**Finding the biaxial strain in the (100) plane that gives WP2 (Cmc2_1) the wanted density**

To find the biaxial strain in the (100) plane for which the density of WP2 (Cmc2_1) equals 9.283 g/cm³ within 0.030 g/cm³, we run a series of HSE06 calculations in the unnamed plane-wave code. We can run calculations at -2, -1, 0, +1 and +2 %, and at no other settings.

At 0 %, the starting point, the result is 9.364 g/cm³. So far the value is too high. Since stretching a crystal usually lowers its density, the next run moves to the side that this points to, with +2 %, and gives 9.104 g/cm³. A straight line through the last two runs reaches the target at about +0.6 %. The nearest available setting is +1 %, which gives 9.235 g/cm³. Between 0 % and +1 %, which sit next to each other among the available settings, the result crosses the target of 9.283 g/cm³. Neither one falls within the tolerance, though, so the search stops without a match. +1 % comes closest with 9.235 g/cm³, and a straight line between the two would hit the target near +0.6 %.